Here the task is to tune the share of Na replaced by Ag until the formation energy of Na2CO3 (P6_3/mmc) is −0.631 eV/atom, within 0.060 eV/atom. The runs are done with PBEsol+D3 in SIESTA 5.4.2. In this exercise, calculations are limited to 0, 25, 50, 75 and 100 %.

The first run, at 50 %, gives −1.278 eV/atom. The result is too low, but a single run cannot tell us which way to move. A second run at 0 % gives −1.859 eV/atom.

Going this way made things worse. On the other side, at 75 %, the result is −0.971 eV/atom. The direction was right, the step too small. At 100 %, further along, the result is −0.663 eV/atom. This lies within the tolerance of the target, so no further runs are needed.